Setting the pressure for a target mean nearest-neighbour distance in BiClO (P4/nmm)

We look for the pressure that gives BiClO (P4/nmm) a mean nearest-neighbour distance of 2.575 Å, within 0.003 Å, using PBE+D3(BJ) calculations in SIESTA. The available runs cover 0, 2, 4, 6 and 8 GPa and nothing in between.

At 0 GPa, the first calculation yields 2.602 Å.
The value so far is too high. Since pressure usually brings the atoms closer together, the next setting to try is 2 GPa, which gives 2.588 Å.
Drawing a straight line through the last two points puts the target near 3.9 GPa. The closest setting we can use is 4 GPa, and it yields 2.574 Å.
The value meets the target of 2.575 Å within the tolerance. The search is complete after three runs.

For reference, the runs appear below in the sequence in which they were made.

```
pressure (GPa)  mean nearest-neighbour distance (Å)
0                                             2.602
2                                             2.588
4                                             2.574
```